At which biaxial strain in the (001) plane does the density of Si7Ge (P-43m) reach 2.785 g/cm³, within 0.008 g/cm³? Calculations with PBEsol in VASP 6.6.1 answer this. The runs are limited to -2.4, -1.2, 0, +1.2 and +2.4 %.

A run at 0 % comes first. It gives 2.746 g/cm³. So far the result is too low. Since stretching a crystal usually lowers its density, the next run uses -2.4 %. The result is 2.829 g/cm³.

A straight line through the two latest points suggests -1.1 %. Running at -1.2 %, as close as the settings allow, gives 2.786 g/cm³. This result meets the target. The search stops after three runs.